# Dependence of the density of C (diamond) on the biaxial strain in the (001) plane

The question here is which biaxial strain in the (001) plane gives C (diamond) a density of 3.459 g/cm³, within 0.010 g/cm³. It is answered by a series of PBE+D3 calculations in SIESTA 5.4.2. Calculations are available only at the settings -2.4, -1.2, 0, +1.2 and +2.4 %.

A first calculation at -2.4 % gives a value of 3.609 g/cm³.
It is established that stretching a crystal usually lowers its density. Since the value so far is too high, the search moved to -1.2 %, where the calculation gave 3.532 g/cm³.
A linear estimate from the last two results places the target near -0.1 %. The closest setting that can be used is 0 %, and it yields 3.459 g/cm³.
Since this value is within the tolerance of the target value, no further runs are needed.